At which biaxial strain in the (010) plane does MnGaFeAs (P2_1) have a volume per atom of 12.71 Å³, within 0.02 Å³? This is determined with PBEsol calculations in VASP 6.6.1. Only the following settings are available for runs: 0, +0.75, +1.5 and +2.25 %.

The search begins at 0 %, with a result of 12.60 Å³.

The current value is too low, and stretching a crystal usually gives it more volume. The search therefore moves to +1.5 %. The result there is 12.83 Å³.

A straight line through the last two runs reaches the target near +0.72 %. The nearest available setting, +0.75 %, gives 12.71 Å³.

With this result inside the tolerance, the search ends. It took three runs.